Among 12 crystals that contain cobalt, we look for one that reaches a maximum zone-centre phonon frequency without LO shift of 309 cm⁻¹, within 20 cm⁻¹, calculating each candidate with PET-OMat-S in UPET. We know the mean nearest-neighbour distance of each candidate from earlier calculations, and the table shows these values.

| candidate | mean nearest-neighbour distance (Å) |
|---|---|
| TiNbCo8W2 (P3m1) | 2.46 |
| ZrCo6SiGe5 (P6mm) | 2.44 |
| MnFeCo3Ni3 (Pmm2) | 2.48 |
| Co3IrSi8 (C2/m) | 2.33 |
| TaCo2Ni (Pmm2) | 2.47 |
| CoPd (P4/mmm) | 2.66 |
| MnCoB2 (Amm2) | 1.98 |
| Co3RuN (C2) | 1.90 |
| CoNiB2 (Pmc2_1) | 1.96 |
| CoCu6Pt (P-6m2) | 2.56 |
| MnFe2Co (P-6m2) | 2.41 |
| Hf3Co3SiGe2 (P-6) | 2.52 |

The choice follows a trend from earlier results for crystals that contain cobalt: those with a larger mean nearest-neighbour distance mostly have a lower maximum zone-centre phonon frequency without LO shift.

Starting with ZrCo6SiGe5, we find a maximum zone-centre phonon frequency without LO shift of 404 cm⁻¹. Since the value is too high, we choose CoCu6Pt, with a larger mean nearest-neighbour distance of 2.56 Å. The calculation gives 238 cm⁻¹. A linear estimate gives a mean nearest-neighbour distance of about 2.51 Å. Hf3Co3SiGe2 comes nearest among the remaining candidates, with 2.52 Å, and its result is 400 cm⁻¹. The search ends here without a match. The results so far, together with the rule that guides the search, place the wanted crystal at a mean nearest-neighbour distance between 2.52 Å and 2.56 Å, but none of the untried candidates falls in that range. The closest result is that of CoCu6Pt, at 238 cm⁻¹.